For BP (zinc blende), we look for the biaxial strain in the (001) plane at which the mean nearest-neighbour distance comes to 1.9767 Å, allowing 0.0010 Å either way. We use PBE in Quantum ESPRESSO for each calculation. Only the settings 0, +0.8, +1.6 and +2.4 % can be used for the runs, so we have to pick from this list.

At +2.4 %, the first calculation gives 1.9937 Å. So far the value is too high. Here some physics helps: stretching a crystal usually moves its atoms apart. Following that, we try +1.6 % and get 1.9853 Å. If we draw a straight line through the last two results, it hits the target at about +0.78 %. We run the nearest available setting, +0.8 %, and get 1.9770 Å. This falls within the tolerance, so the search is finished.